For AlIn6Sb7 (R3m), we seek the strain along [0001] under uniaxial stress that brings the uniaxial stress to -0.64 GPa, allowing a deviation of 0.20 GPa. The values come from VASP calculations with r2SCAN. Calculations are available at -2, -1, +1 and +2 % and at no other settings.

Starting at -2 % gives a value of -1.53 GPa. It is known that more stretching needs more tensile stress. Given a value that is too low, the search turns to -1 %, where the result is -0.77 GPa. The target of -0.64 GPa is thereby met within the tolerance, after two runs in all.